We determine, with PBEsol calculations in VASP 6.6.1, the biaxial strain in the (001) plane that brings the strain normal to the plane of Ba8Sb4H2O (I4/mmm) to -1.084 % within 0.100 %. The available settings are limited to -2.4, -1.2, +1.2 and +2.4 %.

At +1.2 %, the first run yields -0.568 %. Given that a crystal that is stretched in a plane usually gets thinner across it and that the present value is too high, the next run uses +2.4 %. Its result is -1.111 %. With this result inside the tolerance, the search is complete after two runs. Interpolating between the runs gives about +2.34 % for exactly -1.084 %.